Using the unnamed code with HSE06, candidates from 12 crystals of space group Pmn2_1 that contain silicon are calculated one by one until the density matches 10.19 g/cm³ within 0.30 g/cm³.

The following table gives the mean atomic mass, which is known in advance for all candidates:

| candidate | mean atomic mass (u) |
|---|---|
| MgCu2SiS4 | 38.5 |
| HfNiSi2 | 73.3 |
| CdCu2SiS4 | 49.5 |
| MnCu2SiS4 | 42.3 |
| ZnCu2SiS4 | 43.6 |
| NiPtSi2 | 77.5 |
| TiNiSi2 | 40.7 |
| PdPtSi2 | 89.4 |
| CoPtSiGe | 88.7 |
| TiPtSiGe | 85.9 |
| NiPtSiGe | 88.6 |
| ZrNiSi2 | 51.5 |

Among crystals of space group Pmn2_1 that contain silicon, earlier results show that a higher mean atomic mass mostly goes with a higher density. We use this to choose the next candidate.

1. We start with HfNiSi2. Its density comes out as 8.72 g/cm³.
2. That is too low, so the next candidate should have a higher mean atomic mass: TiPtSiGe, with 85.9 u. It gives 8.98 g/cm³.
3. With the value below the target, PdPtSi2 is chosen for its higher mean atomic mass of 89.4 u. It yields 10.05 g/cm³.

This crystal matches the target of 10.19 g/cm³ within the tolerance, so it is the one we were looking for.